10 crystals of space group P-4m2 are candidates. Target band gap: 0.656 eV, within 0.030 eV. Each is calculated in turn with WC in GPAW 26.7.0. From earlier calculations, the candidates have the following volumes per atom.

| candidate | volume per atom (Å³) |
|---|---|
| GaAlAs2 | 22.98 |
| ZnCdSe2 | 25.06 |
| Al3GaAs2P2 | 21.71 |
| Al2AsP | 21.67 |
| KInSe2 | 34.18 |
| HfSn3O8 | 11.27 |
| Al2Ga3InN6 | 11.91 |
| Al2SbAs | 25.90 |
| CdPbSe2 | 33.12 |
| Mg2SeS | 24.29 |

In earlier results for crystals of space group P-4m2, the band gap is mostly smaller when the volume per atom is larger. This is used to pick candidates. The first candidate, ZnCdSe2, gives 0.699 eV. This is too high, so a crystal with a larger volume per atom is taken next: CdPbSe2, whose volume per atom is 33.12 Å³. It gives 0.649 eV. This crystal meets the target of 0.656 eV within tolerance. Search ends.